## A worked example: biaxial strain in the (0001) plane and the volume per atom of Ta3Nb5N8 (P3m1)

The task is to find the biaxial strain in the (0001) plane at which Ta3Nb5N8 (P3m1) has a volume per atom of 10.555 Å³. A result within 0.020 Å³ counts. We use r2SCAN in VASP. Runs are possible at -2.4, -1.6, -0.8 and 0 %, and at no other setting.

We begin with a run at −0.8 %. It returns 10.703 Å³. Physics tells us that stretching a crystal usually gives it more volume. The value is too high, so we step to −1.6 %. The result is 10.562 Å³. That is within the tolerance, so the search ends.